Here's a search for the pressure at which ZnBeS2 (P-4m2) has a lattice thermal conductivity at 300 K of 35.74 W/(m K) (tolerance 0.30 W/(m K)). All runs are PBEsol, done in VASP 6.6.1. Only 0, 1.5, 3 and 6 GPa are available as settings for the runs, so intermediate values can't be checked directly.

Starting at 0 GPa, the result is 29.77 W/(m K). That first value was too low, and because it came from the setting at the edge of the range, there's just one direction left to try. 3 GPa came next and gave 33.76 W/(m K). That moved the right way but not far enough, so the next run is further on, at 6 GPa. It gives 35.71 W/(m K). That's within the tolerance, so the search is done.